The volume per atom of GeSnSe3S (P3m1) was calculated with GPAW at the r2SCAN+D3(BJ) level for several values of the strain along [1-100] under uniaxial stress, until a value of 23.784 Å³ was reached within 0.020 Å³. The available settings are restricted to -1, 0, +1 and +2 %.

At 0 %, a value of 23.670 Å³ was obtained. The value obtained so far was too low. Since stretching a crystal usually gives it more volume, the search moved to +1 %, which gave 23.777 Å³. This result agrees with the target within the tolerance, so that no further runs were required.